**Which biaxial strain in the (010) plane gives NiPd2Sn4 (Cm) the volume per atom I wanted**

To find the biaxial strain in the (010) plane that brings the volume per atom of NiPd2Sn4 (Cm) to 19.33 Å³ (within 0.04 Å³), I ran a series of PBEsol calculations in the unnamed code. My runs are limited to -4.5, -3, -1.5 and 0 %, with nothing in between.

My first run was at -4.5 %, which gives 18.58 Å³. The current value is too low. I went to -1.5 % because stretching a crystal usually gives it more volume, and that run returned 19.11 Å³. A linear estimate from the last two runs gives roughly -0.3 %, so the next run was at 0 %, the closest I can do, with 19.35 Å³. That is within the tolerance, so I stopped there.